### Setting the mean nearest-neighbour distance of AlN (wurtzite) by biaxial strain in the (11-20) plane

We looked for the biaxial strain in the (11-20) plane that brings the mean nearest-neighbour distance of AlN (wurtzite) to 1.902 Å (tolerance 0.001 Å), calculating with PBEsol in Quantum ESPRESSO. Only 0, +0.8, +1.6 and +2.4 % can be used as settings for the runs.

A first calculation at 0 % yields 1.893 Å. Stretching a crystal usually moves its atoms apart, as is well established. With the value too low, the search moves to +1.6 % and obtains 1.902 Å. That meets the tolerance, and the search finishes after two runs.